## Matching a wanted band gap within a set of crystals of space group R3

We now ask which of 10 crystals of space group R3 has a band gap of 2.32 eV, within 0.10 eV. The band gap is calculated with AM05 in SIESTA 5.4.2, one candidate at a time. We take the crystal structures as relaxed earlier with r2SCAN. We already know the mean atomic mass of each crystal, and the table gives these values.

<table>
<tr><th>candidate</th><th>mean atomic mass (u)</th></tr>
<tr><td>Ti2MnNiO6</td><td>30.5</td></tr>
<tr><td>AlGa5N6</td><td>38.3</td></tr>
<tr><td>WMo</td><td>139.9</td></tr>
<tr><td>Sc2GaInO6</td><td>37.0</td></tr>
<tr><td>Si3Ge3N8</td><td>29.6</td></tr>
<tr><td>ScGa5N6</td><td>39.8</td></tr>
<tr><td>Si3Sn3N8</td><td>39.5</td></tr>
<tr><td>AlGa2InO6</td><td>37.7</td></tr>
<tr><td>Ga5BN6</td><td>37.0</td></tr>
<tr><td>Al3GaO6</td><td>24.7</td></tr>
</table>

In earlier results for crystals of space group R3, crystals whose mean atomic mass is higher mostly have a band gap that is smaller. This gives us a reasonable order in which to try the candidates.

1. Our starting candidate is AlGa2InO6. Its band gap turns out to be 2.63 eV.
2. This is too high, so we turn to a crystal with a higher mean atomic mass: ScGa5N6, whose mean atomic mass is 39.8 u. It gives 2.27 eV.

That matches the target of 2.32 eV, so this is the crystal we wanted, and the search is complete after two runs.